**Adjusting share of Sr replaced by Ba to reach a target density in Sr3CdFe2O6 (C2/m)**

We want the share of Sr replaced by Ba at which Sr3CdFe2O6 (C2/m) has a density of 5.785 g/cm³, to within 0.030 g/cm³. The runs below use PBE in VASP. Only the settings 0, 33.3, 66.7 and 100 % can be used here, so any value in between has to be judged from these runs.

Run 1 is at 0 % and yields 5.548 g/cm³. We began at the edge of the range of settings, and the value fell short. The search can only continue on the remaining side, and the next candidate is 66.7 %, giving 5.983 g/cm³. Fitting a straight line to the last two runs gives about 36 %. The nearest available setting, 33.3 %, yields 5.777 g/cm³. That result is close enough to the target, and the search ends.

The following table gives each run in turn, in the same order as they were made.

| share replaced (%) | density (g/cm³) |
|---|---|
| 0 | 5.548 |
| 66.7 | 5.983 |
| 33.3 | 5.777 |